The lattice parameter c of GaNi2Cu2Ag3 (Pmmm) depends on the pressure. The setting at which it reaches 7.22 Å, within 0.01 Å, is located here by calculations with PBE in VASP 6.6.1. It should be understood that results can be obtained solely at 0, 3, 6, 9 and 12 GPa.

The search begins at 0 GPa, where the value obtained is 7.32 Å. The next run uses 6 GPa and gives 7.22 Å. This setting was chosen because the value so far was too high, and pressure usually shortens the lattice parameters. The result is thus close enough to the target, and the search is complete after two runs.